This search asks at which strain along [111] under uniaxial stress the density of SrTiO3 (cubic perovskite) reaches 5.119 g/cm³, within 0.006 g/cm³. PBEsol calculations in VASP answer it. The data set contains runs at -2.4, -1.2, 0, +1.2 and +2.4 % only.

We start at 0 % and obtain 5.153 g/cm³. The current value is too high, and stretching a crystal usually lowers its density. The search therefore continues with +2.4 %, where it finds 5.090 g/cm³. A straight line through the last two runs reaches the target at about +1.3 %. The nearest available setting is +1.2 %, which gives 5.121 g/cm³. The target, 5.119 g/cm³, is reached within the tolerance, and the search stops.